The goal was to identify which of 10 crystals that contain indium has a band gap of 2.1 eV to within 0.1 eV. For this purpose, the band gap was calculated with HSE06@PBE in GPAW, one candidate after another. Structural relaxation had been carried out separately with PBEsol before the properties were computed. Each candidate's mean atomic mass was known beforehand and is given in the table below.

```
candidate         mean atomic mass (u)
Al2In3SbP4 (Cm)                   64.4
AlInBN3 (P2_1)                    32.4
In3AsP2 (Cm)                      80.2
NbInO4 (Cmmm)                     45.3
Ga3InN4 (P-4m2)                   47.5
Ga3In5Se8 (C2)                    88.4
GaInCdSe4 (P222)                  87.5
AlIn3AsP3 (Aem2)                  67.4
Ga3InN4 (Cm)                      47.5
AlIn2As3 (Cc)                     80.2
```

Earlier results for crystals that contain indium show that those with a higher mean atomic mass mostly have a smaller band gap, and this trend guided the choice among the candidates. The search started with GaInCdSe4, whose band gap comes out as 1.7 eV. This is below the target, so we turned to a crystal with a lower mean atomic mass, namely In3AsP2 (80.2 u), which gives 0.9 eV. Unexpectedly in light of the rule of thumb, In3AsP2 brings the value further from the target, implying that more than the mean atomic mass is involved. We then continued the search. As the value lies below the target, the search continued with Al2In3SbP4, which has a lower mean atomic mass of 64.4 u and gives 1.1 eV. The value falls short of the target, and we therefore selected Ga3InN4 (P-4m2), whose mean atomic mass of 47.5 u is lower. Its calculation gives 2.0 eV. This crystal is therefore the one sought, and the search ended after four runs.